Worked exercise: from a list of 9 crystals of space group P-6m2, identify one with a maximum zone-centre phonon frequency without LO shift of 551 cm⁻¹, give or take 20 cm⁻¹. The calculations use MACE-MPA-0 in MACE and are done one by one.

The known mean atomic masses of the candidates are these.

```
candidate	mean atomic mass (u)
GaPd4Ge	94.7
Nb5CN4	53.3
TiMo2N3	47.0
BaCaV2O6	37.5
Mg3ZnSe4	56.8
V6CoCu	53.5
Sc2InCuO4	41.5
AlSb2P3	60.6
Ag3BrCl2	79.1
```

Among crystals of space group P-6m2, a higher mean atomic mass has mostly gone with a lower maximum zone-centre phonon frequency without LO shift in earlier results, and this guides which candidate to try. The first candidate is V6CoCu, whose maximum zone-centre phonon frequency without LO shift comes out at 200 cm⁻¹. Too low, so a lower mean atomic mass is wanted. We take BaCaV2O6 (37.5 u), which yields 671 cm⁻¹. A straight line through the last two results puts the target at a mean atomic mass of about 41.6 u. Of the candidates left, Sc2InCuO4 (41.5 u) comes nearest, and it gives 697 cm⁻¹. Against expectation, Sc2InCuO4 moves us away from the target, so the mean atomic mass alone cannot guide the choice. We go on. To bring the value down, we move to Nb5CN4, whose mean atomic mass of 53.3 u is higher. Its result is 548 cm⁻¹. With this result we have found the crystal sought, and the search ends.